### Solution: a crystal among crystals of three elements with a set mean nearest-neighbour distance

Among 8 crystals of three elements, we look for one with a mean nearest-neighbour distance within 0.01 Å of 2.99 Å. Calculations with LDA in GPAW 26.7.0 are run for one candidate at a time. The following table gives the known mean atomic mass for each candidate.

| candidate | mean atomic mass (u) |
|---|---|
| Pb2TeS (R-3m) | 143.51 |
| HfTaSi (Fmmm) | 129.17 |
| InAlSb2 (P3m1) | 96.33 |
| GaAl3As4 (P-43m) | 56.29 |
| Co2NiRh (Pmm2) | 69.87 |
| GeSn2S3 (P-3m1) | 67.70 |
| TiAl5Cu (P4/mmm) | 35.19 |
| PdSbS (P2_13) | 86.75 |

Among crystals of three elements, a higher mean atomic mass mostly goes with a larger mean nearest-neighbour distance, according to earlier results. We use this to choose the next candidate. First, PdSbS is calculated. The result is 2.49 Å. The result is below the target. We therefore turn to a crystal with a higher mean atomic mass, namely Pb2TeS (143.51 u), and obtain 3.00 Å. This crystal meets the target of 2.99 Å within the tolerance, so it is the one we wanted.